For SiO2 (rutile), the biaxial strain in the (100) plane is sought at which the volume per atom equals 8.04 Å³ to within 0.02 Å³. The runs were made in Quantum ESPRESSO with PBEsol. The choice of setting is confined to -2, -1, 0, +1 and +2 %, as runs cannot be performed anywhere else.

A first run was made at 0 %, giving 7.86 Å³. With the value so far being too low, the search is moved towards +1 %, because stretching a crystal usually gives it more volume. This run gives 7.95 Å³. Drawing a straight line through the last two results gives about +2.0 % for the target. At +2 %, the nearest setting available, 8.04 Å³ was found. The result lies within the tolerance of the target, and no further runs are made. In total, three runs were required.